**Tuning the volume per atom of ZrCu (CsCl type) by strain along [110] under uniaxial stress**

The strain along [110] under uniaxial stress giving ZrCu (CsCl type) a volume per atom of 16.669 Å³ (within 0.010 Å³) is sought. Each run uses EAM in LAMMPS. Runs are available only at -1.6, -0.8, 0, +0.8 and +1.6 %.

Start at 0 %. Result: 16.728 Å³.
−1.6 % was chosen next because stretching a crystal usually gives it more volume and the value so far is too high. It gives 16.606 Å³.
From a linear fit to the last two runs, target near −0.77 %. Closest setting −0.8 % gives 16.670 Å³.
This is within the tolerance around the target of 16.669 Å³, so the search ends here after three runs.